The task: find the strain along [0001] under uniaxial stress that gives In2SeS (R3m) a density of 5.28 g/cm³, within 0.01 g/cm³. We use LDA in CP2K. The available runs use -1.5, -0.75, 0, +0.75 and +1.5 %, and nothing lies in between.

We start at 0 % and obtain 5.31 g/cm³. The current result is too high. Since stretching a crystal usually lowers its density, the next run moves to +1.5 %, which gives 5.26 g/cm³. Drawing a straight line through the last two results, we expect the target at about +0.90 %. The closest setting we can use is +0.75 %, which yields 5.28 g/cm³. This lies within the tolerance, so the search stops after three runs.